Crystals that contain zinc with a target minimum optical phonon frequency: a computational search

To identify which of 8 crystals that contain zinc has a minimum optical phonon frequency of 90.0 cm⁻¹ within 3.0 cm⁻¹, we compute the minimum optical phonon frequency of individual candidates sequentially with r2SCAN+D3(BJ)-ATM in the unnamed code. The following table gives the mean nearest-neighbour distance of the candidates, taken from previous calculations.

| candidate | structure | mean nearest-neighbour distance (Å) |
|---|---|---|
| ZnCd2C3N6 | C2/m | 1.4945 |
| ZnSe | P4_2/mnm | 2.4183 |
| ZnCdC2O6 | R-3 | 1.4678 |
| ZnO | wurtzite | 1.9660 |
| Zn3CdS4 | P-43m | 2.3601 |
| ZnAlNO | Pmc2_1 | 1.8599 |
| ZnCO3 | R-3c | 1.4482 |
| ZnCdTe2 | P-4m2 | 2.6946 |

As earlier results for crystals that contain zinc show, candidates whose mean nearest-neighbour distance is larger usually have a minimum optical phonon frequency that is lower. The search is steered by this trend. The search starts with ZnCdC2O6, which gives 122.8 cm⁻¹. The result being too high, the search proceeds to ZnO, whose mean nearest-neighbour distance of 1.9660 Å is larger. It returns 91.4 cm⁻¹. This crystal is therefore the one sought, and the search ends after two runs.